A wanted band gap among films with (110) faces that contain oxygen: work so far

This search covers 15 films with (110) faces that contain oxygen. The target is a band gap of 1.203 eV, with a tolerance of 0.100 eV, and I calculate the candidates singly with PBE in Quantum ESPRESSO 7.5.

For each candidate, the mean nearest-neighbour distance from earlier calculations is listed below.

```json
[
  {"candidate": "LiGaO2(110)", "crystal structure": "P4/mmm", "film": "8.5 Å", "mean nearest-neighbour distance (Å)": 1.972},
  {"candidate": "Y2Si2O7(110)", "crystal structure": "C2/m", "film": "10.8 Å", "mean nearest-neighbour distance (Å)": 1.746},
  {"candidate": "ZnO(110)", "crystal structure": "zinc blende", "film": "9.8 Å", "mean nearest-neighbour distance (Å)": 1.949},
  {"candidate": "TiSiO4(110)", "crystal structure": "I4_1md", "film": "6.6 Å", "mean nearest-neighbour distance (Å)": 1.770},
  {"candidate": "CaSeO3(110)", "crystal structure": "Pnma", "film": "10.3 Å", "mean nearest-neighbour distance (Å)": 1.840},
  {"candidate": "Sc2Si2O7(110)", "crystal structure": "C2/m", "film": "15.4 Å", "mean nearest-neighbour distance (Å)": 1.720},
  {"candidate": "V2Cd2O7(110)", "crystal structure": "C2/m", "film": "5.5 Å", "mean nearest-neighbour distance (Å)": 1.810},
  {"candidate": "SiO2(110)", "crystal structure": "C222_1", "film": "4.4 Å", "mean nearest-neighbour distance (Å)": 1.639},
  {"candidate": "Na6Ca2HgO6(110)", "crystal structure": "–", "film": "7 Å, Ca at the surface", "mean nearest-neighbour distance (Å)": 2.170},
  {"candidate": "Ga2O3(110)", "crystal structure": "C2/m", "film": "12.0 Å", "mean nearest-neighbour distance (Å)": 1.858},
  {"candidate": "NaAgO(110)", "crystal structure": "half-Heusler", "film": "6.0 Å", "mean nearest-neighbour distance (Å)": 2.166},
  {"candidate": "Ba2YNbO6(110)", "crystal structure": "Fm-3m", "film": "9.0 Å", "mean nearest-neighbour distance (Å)": 2.168},
  {"candidate": "SnSiO4(110)", "crystal structure": "I4_1/amd", "film": "9.3 Å", "mean nearest-neighbour distance (Å)": 1.735},
  {"candidate": "ZnBeO2(110)", "crystal structure": "I-42d", "film": "6.1 Å", "mean nearest-neighbour distance (Å)": 1.675},
  {"candidate": "Na6HgPb2O6(110)", "crystal structure": "–", "film": "7 Å, Pb at the surface", "mean nearest-neighbour distance (Å)": 2.206}
]
```

I used a trend from earlier results for films with (110) faces that contain oxygen. Those with a larger mean nearest-neighbour distance mostly have a smaller band gap. First I calculated V2Cd2O7(110), and the band gap is 2.526 eV. Above target, so the next candidate is LiGaO2(110), with a larger mean nearest-neighbour distance of 1.972 Å. It gives 0.754 eV. A straight line through the last two results puts the target at a mean nearest-neighbour distance of about 1.931 Å. Of the remaining candidates, ZnO(110) comes nearest (1.949 Å), and it gives 1.170 eV. With this result, I have found the crystal I was looking for, after three runs.